### Locating a required formation energy among crystals of space group Imma

Problem: 11 crystals of space group Imma are candidates for a formation energy of −0.39 eV/atom, within 0.09 eV/atom. We calculate them one by one with r2SCAN in the unnamed code.

Below, mean nearest-neighbour distance for each candidate, taken from earlier calculations.

```
candidate  mean nearest-neighbour distance (Å)
PtSnS4                                  2.4261
YAlO3                                   1.9565
MgZnSiS4                                2.3492
ScAlGa                                  2.7869
WSnS4                                   2.4352
KNbWO6                                  2.0294
NaNbWO6                                 1.9636
CsNbWO6                                 2.0629
VIr2W                                   2.5592
InAg                                    2.8395
RbNbWO6                                 2.0518
```

Use the trend found earlier for crystals of space group Imma: a larger mean nearest-neighbour distance mostly means a higher formation energy. The search begins with CsNbWO6, giving −2.64 eV/atom. Since the value is too low, VIr2W follows, its mean nearest-neighbour distance being larger at 2.5592 Å. It yields −0.36 eV/atom. Its value matches −0.39 eV/atom within the tolerance, so this is the crystal looked for.